Screening crystals of space group R3 for a target band gap

We search 13 crystals of space group R3 for a band gap of 0.64 eV, within 0.10 eV. One candidate is calculated at a time, with vdW-DF-C09 in SIESTA. The crystal structures were relaxed with PBEsol before these calculations. For all candidates, the mean atomic mass is known in advance:

\begin{tabular}{lr}
\hline
candidate & mean atomic mass (u) \\
\hline
Ru4GeSn3 & 104.1 \\
ZnCuSn2O6 & 46.2 \\
ZnCdSn2O6 & 51.1 \\
Mg2GeSnO6 & 33.6 \\
FeRuBi2O6 & 67.1 \\
ZnGeSn2O6 & 47.1 \\
NaLiNb2O6 & 31.2 \\
MgZnSn2O6 & 42.3 \\
FeRuSb2O6 & 49.6 \\
Ti2FeRuO6 & 34.9 \\
MnBiO3 & 62.4 \\
Ru4Si3Ge & 70.1 \\
AlCoBi2O6 & 60.0 \\
\hline
\end{tabular}

Earlier results for crystals of space group R3 show that those with a higher mean atomic mass mostly have a smaller band gap. This guides the choice. We start with ZnCdSn2O6. It gives 1.20 eV. This is too high. So a crystal with a higher mean atomic mass is next: AlCoBi2O6, with 60.0 u. It gives 0.66 eV. This crystal is the match. The search took two runs.